## Searching among crystals of four elements for a target volume per atom

Among 9 crystals of four elements, a crystal is sought with a volume per atom of 12.23 Å³, within a tolerance of 0.50 Å³. The volume per atom of each candidate is calculated in turn with PBE+D3(BJ), using VASP 6.6.1.

Known values of the mean atomic mass for all candidates are collected in the table below.

```
candidate          mean atomic mass (u)
TiNbSnSe6 (Cm)                     81.5
HfW2MoS8 (P-6m2)                   74.9
Ga7InSe7S (P3m1)                   74.2
WMoN2F2 (P-6m2)                    57.6
Mg2CdSn5O8 (Pm)                    55.2
Al2HgSiO6 (P-3m1)                  37.9
LiAuIBr (P3m1)                    102.7
LuScI2O2 (P4mm)                    84.3
NbWP2Cl2 (P-6m2)                   68.3
```

The choice is guided by a trend in earlier results for crystals of four elements: those with a higher mean atomic mass mostly show a larger volume per atom.

1. TiNbSnSe6 is calculated first and gives 22.49 Å³.
2. Since the value exceeds the target, the next candidate should have a lower mean atomic mass. The choice falls on Al2HgSiO6 (37.9 u), which gives 11.08 Å³.
3. To raise the result, the search moves to a higher mean atomic mass, selecting WMoN2F2 (57.6 u). The value obtained is 12.06 Å³.

This crystal is therefore the one sought, and the search ends.